### Screening crystals of three elements for electronic permittivity

Which of 11 crystals of three elements has an electronic permittivity of 4.8, within 0.2? The electronic permittivity is calculated with PBEsol in VASP, one candidate at a time.

Earlier calculations provide the band gap of all candidates. They are listed here.

```
candidate     structure  band gap (eV)
ZnBeSe2             R3m          2.225
LiTaO2         P6_3/mmc          1.897
Sr6TiO8           Fm-3m          3.292
BaPb3F8           Pm-3m          4.464
KMgP             P4/nmm          1.741
AlGaSe3              Cc          1.451
CaSO4            I4_1/a          6.091
Ba2SO              R-3m          1.915
Be4Se3O           P-43m          1.438
Mg2SiO4           I-42d          4.592
SrICl      half-Heusler          4.091
```

Earlier results for crystals of three elements show that those with a larger band gap mostly have a lower electronic permittivity. This trend guided the choice of candidates. First, BaPb3F8 is calculated: 3.1. With the value too low, the next candidate is Sr6TiO8, with a smaller band gap (3.292 eV). It yields 3.9. The last two results, joined by a straight line, point to a band gap of about 1.973 eV. Ba2SO, at 1.915 eV, is the closest left and gives 4.9. This is the crystal sought. The search took three runs.